## The transverse strain of ScAlGaInO6 (R3) as a function of strain along [0001] under uniaxial stress, with a search for a target value

For ScAlGaInO6 (R3), I want the strain along [0001] under uniaxial stress that puts the transverse strain at -0.12 %, within 0.02 %. The runs use PBEsol in VASP. Runs were possible only at -1, -0.5, +0.5 and +1 %, so the answer is limited to these settings.

I start at -1 %, which gives 0.25 %. Because a crystal that is stretched in one direction usually shrinks across it and the current value is too high, the next setting to try is -0.5 %. It gives 0.12 %. A straight line through the last two runs reaches the target at about +0.42 %. The nearest available setting is +0.5 %, which gives -0.12 %. This result is within the tolerance, which ends the search after three runs.

The table below lists all runs described above, in the order I made them.

| strain (%) | transverse strain (%) |
|---|---|
| -1 | 0.25 |
| -0.5 | 0.12 |
| 0.5 | -0.12 |